### Finding the biaxial strain in the (001) plane at which Al3CuP2Se2 (P-4m2) reaches a target density

To answer at which biaxial strain in the (001) plane the density of Al3CuP2Se2 (P-4m2) reaches 3.62 g/cm³ within 0.01 g/cm³, runs with r2SCAN in the unnamed code are carried out. Within this work, runs are possible at -1, 0, +1 and +2 % and at no other settings.

First, 0 % is tried, giving 3.59 g/cm³.

It is known that stretching a crystal usually lowers its density. With the present value too low, the next run therefore uses -1 %, which yields 3.62 g/cm³. Here the tolerance is met, and the search stops after two runs in total.